Target: a minimum optical phonon frequency of 36 cm⁻¹ (tolerance 1 cm⁻¹) for Cs2YAgF6 (Fm-3m), to be reached by adjusting the biaxial strain in the (110) plane. Method r2SCAN, code unnamed. No settings other than 0, +1.5, +3 and +4.5 % can be run.

At 0 %, the result is 41 cm⁻¹. Because the first run sat at the edge of the range and its value was too high, the search can only move in one direction. +3 % is next and yields 29 cm⁻¹. The last two results, joined by a straight line, reach the target at about +1.2 %. At +1.5 %, the nearest available setting, the result is 35 cm⁻¹. That meets the target of 36 cm⁻¹. Search complete.